The question was at which strain along [010] under uniaxial stress the density of WMo3 (Cmmm) comes to 12.589 g/cm³, within 0.010 g/cm³. We answered it with EAM calculations in LAMMPS. The accessible settings are restricted to -4.5, -3, -1.5 and 0 %.

We started at 0 % and obtained 12.449 g/cm³. So far the result is too low. It is known that stretching a crystal usually lowers its density. The search therefore moves to -1.5 %. There the value is 12.521 g/cm³. Drawing a straight line through the last two results gives about -2.9 % for the target. The closest setting available, -3 %, gave 12.588 g/cm³. This meets the tolerance. In total, the search required three runs.